Problem: find the biaxial strain in the (001) plane at which the mean nearest-neighbour distance of TaVO5 (C2/m) reaches 1.7895 Å within 0.0010 Å. The mean nearest-neighbour distance is calculated with PBE in VASP 6.6.1. Calculations are available only at the following settings: -1, 0, +1 and +2 %.

The first run, at +2 %, gives 1.7971 Å. It is known that stretching a crystal usually moves its atoms apart. With the present value too high, the next run uses 0 % and gives 1.7824 Å. The linear estimate based on the last two runs is +1.0 %. At +1 %, the nearest setting available, the result is 1.7897 Å. The result lies within the tolerance, so the search ends here.

All runs described above are listed below in the order in which they were made.

```
strain (%)  mean nearest-neighbour distance (Å)
2                                        1.7971
0                                        1.7824
1                                        1.7897
```